For PdTe (NiAs type), the goal is a mean nearest-neighbour distance of 2.7214 Å within 0.0020 Å, and the thickness of a film with (11-20) faces that gives it is sought through MACE-MPA-0 calculations in MACE 0.3.16. The available settings were limited to 4.2, 6.3, 8.4 and 10.5 Å.

The search begins at 4.2 Å, with a result of 2.6768 Å. Starting at the edge of the range produced a result that was too low. The search therefore continues on the one remaining side with 6.3 Å, for which the calculation gives 2.6827 Å. That step was in the right direction yet too small. Going further, to 8.4 Å, gives 2.7098 Å. The direction was right, the distance not. At 10.5 Å, further on, the result is 2.7225 Å. This is within the tolerance, and the search ends after four runs.